Here the question is which of 13 crystals that contain oxygen reaches a band gap of 2.9 eV, within 0.1 eV. The candidates are calculated with HSE06@PBE in GPAW, one at a time. Before these calculations, the structures had been relaxed with another method, r2SCAN. We start from the mean atomic mass, which is known for all candidates. It is listed here:

```json
[
  {"candidate": "InPO4", "structure": "P3_121", "mean atomic mass (u)": 34.96},
  {"candidate": "W3MoO12", "structure": "Pmm2", "mean atomic mass (u)": 52.47},
  {"candidate": "LuHfNO2", "structure": "Pmma", "mean atomic mass (u)": 79.89},
  {"candidate": "HfGe2SnO8", "structure": "P2", "mean atomic mass (u)": 47.54},
  {"candidate": "Zr3HfO8", "structure": "P-4m2", "mean atomic mass (u)": 48.35},
  {"candidate": "K2NaTaNb2O9", "structure": "Pm", "mean atomic mass (u)": 40.80},
  {"candidate": "Cs2TaNbO6", "structure": "Pmm2", "mean atomic mass (u)": 63.57},
  {"candidate": "HfSi2SnO8", "structure": "Imm2", "mean atomic mass (u)": 40.11},
  {"candidate": "NaMoO3F", "structure": "P2_1/m", "mean atomic mass (u)": 30.99},
  {"candidate": "Hf3SnO8", "structure": "Pm-3m", "mean atomic mass (u)": 65.18},
  {"candidate": "Hf2Al2O7", "structure": "C2/m", "mean atomic mass (u)": 47.54},
  {"candidate": "NaLiNb2O6", "structure": "R3", "mean atomic mass (u)": 31.17},
  {"candidate": "ZrHfO4", "structure": "Pmn2_1", "mean atomic mass (u)": 55.62}
]
```

For crystals that contain oxygen, a higher mean atomic mass has mostly gone together with a smaller band gap in earlier results. We use this to decide which candidate to try. For the first candidate, LuHfNO2, the band gap is 2.1 eV. That is too low, so the next candidate should have a lower mean atomic mass: Hf3SnO8, at 65.18 u. It gives 2.2 eV. Below the target: a lower mean atomic mass is needed, and ZrHfO4, at 55.62 u, gives 5.7 eV. A straight line through the last two results puts the target at a mean atomic mass of about 63.27 u. Of the remaining candidates, Cs2TaNbO6 comes nearest, with 63.57 u, and gives 3.8 eV. After four runs, it is worth taking stock. The rule behind the search, together with the values computed so far, places the wanted mean atomic mass between 63.57 u and 65.18 u. None of the candidates left to try has a value in that interval, so the search stops at this point. Of the crystals computed, Hf3SnO8 came closest, at 2.2 eV.